# Control of band gap in TiO2 (Pbca) by shear strain between [010] and [001]

The task is to find the shear strain between [010] and [001] at which TiO2 (Pbca) has a band gap of 2.20 eV, to within 0.01 eV. Calculations with LDA, run in SIESTA 5.4.2, are used for this. The crystal structures were relaxed beforehand with r2SCAN. For this question, the available settings are 0, +2.25, +4.5 and +6.75 % only.

We begin at 0 %, which yields 2.18 eV. Since the first run sat at the end of the available range and fell short of the target, the remaining candidates all lie on one side. +2.25 % is taken next and yields 2.20 eV. Since this value is within the tolerance, no further run is needed. In total, the search took two runs.